## Finding the strain along [010] under uniaxial stress that gives Ca3V2O8 (C2/m) a chosen volume per atom

Using PET-OMat-S in UPET, we vary the strain along [010] under uniaxial stress for Ca3V2O8 (C2/m) until its volume per atom comes to 13.56 Å³, within 0.01 Å³. Runs are possible only at the following settings: -2.25, -1.5, -0.75 and 0 %.

The search begins with a run at 0 %, which gives 13.70 Å³.

Because stretching a crystal usually gives it more volume, a value that is too high calls for −1.5 % next. This run gives 13.61 Å³.

A linear estimate from the last two runs puts the target near −2.33 %. We run at −2.25 %, the closest setting available, and get 13.56 Å³.

That meets the target: at −2.25 %, the result is 13.56 Å³, after three runs in all.

Here is the full list of runs, kept in the order in which they were made.

| strain (%) | volume per atom (Å³) |
|---|---|
| 0 | 13.70 |
| −1.5 | 13.61 |
| −2.25 | 13.56 |